Searching crystals that contain phosphorus for a target density

Among 15 crystals that contain phosphorus, we look for a density of 4.401 g/cm³, within 0.200 g/cm³. One candidate at a time, r2SCAN+rVV10 calculations in VASP give the density.

Below, each candidate comes with its known mean atomic mass.

```
candidate  structure  mean atomic mass (u)
Ti3PO2         P-3m1                    34
VMoP2Cl2       P-6m2                    47
Ag2PbPI         P3m1                   116
AlB3P2N2        P3m1                    19
Al2AsP        Pmn2_1                    40
GaInAsP        P-4m2                    73
Mo3As2P        P-62c                    78
VMoP2Br2       P-6m2                    61
VMoP2I2        P-6m2                    77
AlP         wurtzite                    29
YPbPI2         P-6m2                   116
P2O3           Fd-3m                    22
In2AsP         P-4m2                    84
AlB5PN5           Cm                    15
MnPS3           C2/m                    36
```

For crystals that contain phosphorus, earlier results link a higher mean atomic mass to a higher density in most cases, and we pick candidates accordingly.

1. Our first calculation, for Al2AsP, yields 3.084 g/cm³.
2. This is too low, so we move to a crystal with a higher mean atomic mass: VMoP2Br2, with 61 u. It gives 4.746 g/cm³.
3. Fitting a straight line to the last two results gives about 57 u for the mean atomic mass. The closest candidate left is VMoP2Cl2 (47 u), which yields 4.506 g/cm³.

That makes this crystal the one we want, and we stop here.